Volume per atom of BiSb (P2_1/m) as a function of strain along [001] under uniaxial stress

The question addressed here is which strain along [001] under uniaxial stress gives BiSb (P2_1/m) a volume per atom of 34.7 Å³, with a tolerance of 0.1 Å³. The answer is obtained from PBE calculations in SIESTA. The set of admissible settings is restricted to -3, -2, -1 and 0 %.

At 0 %, the starting point, the calculation returns 35.2 Å³. With the value too high, the relation that stretching a crystal usually gives it more volume determines the side on which to continue. The run at -2 % returns 34.7 Å³. The result matches the target within the tolerance, and the workflow stops after two runs.